We look for a crystal with an ionisation energy of 8.0 eV, allowing 0.1 eV. There are 10 candidates, all films with (010) faces. The calculations use PBEsol in Quantum ESPRESSO, one candidate at a time. We already have the band gap of each candidate from earlier calculations. They are listed below.

| candidate | crystal structure | film | band gap (eV) |
|---|---|---|---|
| ZnSiN2(010) | Pna2_1 | 15.6 Å | 2.63 |
| HfSnO4(010) | P2_1/c | 4.8 Å | 2.36 |
| RbK5Cl6(010) | C2/m | 6.7 Å | 4.13 |
| Hg3SeS2(010) | Cm | 6.3 Å | 0.79 |
| Zn2Cd2TeSe3(010) | Cm | 10.5 Å | 1.40 |
| ZrTiO4(010) | P2/c | 15.4 Å | 3.13 |
| Pb6Te3Se2S(010) | C2/m | 19.9 Å | 0.37 |
| Ca2Ge2Te3Se3(010) | Cm | 7.2 Å | 0.52 |
| Al2GaInP4(010) | Cm | 5.9 Å | 0.48 |
| SrCa3O4(010) | C2/m | 8.6 Å | 1.97 |

For films with (010) faces, those with a larger band gap mostly have a higher ionisation energy. This guides the choice.

The first candidate is Pb6Te3Se2S(010). Its ionisation energy comes out as 4.6 eV. Below the target. The next candidate, ZrTiO4(010), has a larger band gap of 3.13 eV. It gives 7.9 eV. This crystal matches the target. The search ends.